For AlSb (zinc blende), the goal is a minimum direct gap of 1.403 eV, with a tolerance of 0.005 eV. The setting to vary is the shear strain between [110] and [001], and each run is an AM05 calculation in Elk. The atomic positions and cell shapes were taken from HSE06 relaxations done beforehand. The available runs cover 0, +0.75, +1.5 and +2.25 % and nothing in between.

At +0.75 %, the first calculation yields 1.436 eV.

To see which way the value moves after a first result that is too high, we add a run at 0 % and obtain 1.467 eV.

The last two results, joined by a straight line, suggest about +1.55 %. At +1.5 %, the nearest setting on offer, the value is 1.401 eV.

The value meets the target of 1.403 eV within the tolerance. The search is complete after three runs.